# Finding the pressure that gives YTaO4 (P2/c) a target mean nearest-neighbour distance

Which pressure gives YTaO4 (P2/c) a mean nearest-neighbour distance of 1.960 Å, within 0.001 Å? We address this with SevenNet-0+D3(BJ) calculations in SevenNet 0.13.0. Calculations are available only at 0, 5, 10 and 15 GPa.

The first run, at 0 GPa, gives 1.986 Å.

The current result is too high. It is known that pressure usually brings the atoms closer together. This points to 10 GPa, which yields 1.967 Å.

A linear estimate from the last two runs points to about 13.7 GPa. We run the closest available setting, 15 GPa. This yields 1.960 Å.

This agrees with the target within the tolerance, and the search ends.